# Screening crystals that contain oxygen for a target band gap

This search looks for a crystal with a band gap of 7.012 eV, within 0.200 eV, among 10 crystals that contain oxygen. Each candidate in turn gets an mBJ calculation in VASP 6.6.1. Before these calculations, we relax all crystal structures with LDA. The table below lists the known mean atomic mass for every candidate.

\begin{tabular}{lr}
\hline
candidate & mean atomic mass (u) \\
\hline
RbScO2 (R-3m) & 41 \\
TaAlSn2O6 (P4/mmm) & 54 \\
SrTiO3 (cubic perovskite) & 37 \\
HfSi2O6 (C222) & 37 \\
AlAgO2 (R-3m) & 42 \\
HfTiPb2O6 (P4mm) & 74 \\
MgSiO3 (Pbcn) & 20 \\
Li2TeO3 (Cc) & 32 \\
TaAlPb2O6 (P4/mmm) & 72 \\
CaCdSi2O6 (C2/c) & 30 \\
\hline
\end{tabular}

Among crystals that contain oxygen, a higher mean atomic mass mostly goes with a smaller band gap, according to earlier results. The search uses this to choose among the candidates.

The first candidate is HfTiPb2O6, with a band gap of 2.331 eV. Too low, so we turn to SrTiO3, whose mean atomic mass of 37 u is lower. It gives 2.961 eV. This is too low, so the next candidate has a lower mean atomic mass: CaCdSi2O6, at 30 u. It gives 5.874 eV. The result lies below the target. We move to a lower mean atomic mass and take MgSiO3 (20 u), which yields 7.252 eV. After four runs, the search stops without a crystal that meets the target of 7.012 eV. The trend in the results and the guiding rule point to mean atomic mass between 20 u and 30 u. No remaining candidate lies in that interval. MgSiO3 comes closest, with 7.252 eV.